We have 15 crystals of four elements. We want one with a band gap of 1.99 eV, give or take 0.10 eV. Each candidate is calculated separately with WC in GPAW. All structures had been relaxed in advance. That relaxation used HSE06, a different method.

The table below lists the mean atomic mass of every candidate. These values are already known.

```
candidate,mean atomic mass (u)
SnPbTeSe (Pm),133.1
Ba2ZrTiO6 (P4mm),51.0
SnPbTeSe (Pc),133.1
Zr2HfTiO8 (Cmm2),44.7
AlGa3Ag4Te8 (C2),105.5
ZnSiAsP (I2_12_12_1),49.8
Ga2Ag2TeSe3 (C2),90.0
Zr2TiSiO8 (Cmm2),32.2
ZnIn2SnP4 (Pmm2),67.2
ZnIn2SnP4 (Amm2),67.2
AlGa3Ag4S8 (C2),57.8
In2Ag2TeSe3 (C2),101.2
Al2Ag2TeSe3 (C2),79.3
Al2CuAuSe4 (I-4),78.8
ZnIn2SnP4 (I-42m),67.2
```

Here is a useful pattern from earlier results. Among crystals of four elements, the band gap is mostly smaller when the mean atomic mass is higher. This guides the search.

1. The first candidate is ZnIn2SnP4 (I-42m). Its band gap comes out as 0.57 eV.
2. The result is below what we want. We turn to Zr2HfTiO8, which has a lower mean atomic mass of 44.7 u. Its calculation gives 2.65 eV.
3. By a straight line through the last two points, the target lies near 51.8 u in mean atomic mass. Ba2ZrTiO6 (51.0 u) is nearest and gives 2.38 eV.
4. A linear estimate from the last two results places the target near a mean atomic mass of 60.1 u. The closest remaining candidate is AlGa3Ag4S8, at 57.8 u, giving 1.15 eV.

This search ends without finding the wanted crystal. The results so far narrow the mean atomic mass down to a range. The search rule narrows it in the same way. That range runs from 51.0 u to 57.8 u. No untried candidate has a mean atomic mass inside it. The closest we came was Ba2ZrTiO6, at 2.38 eV.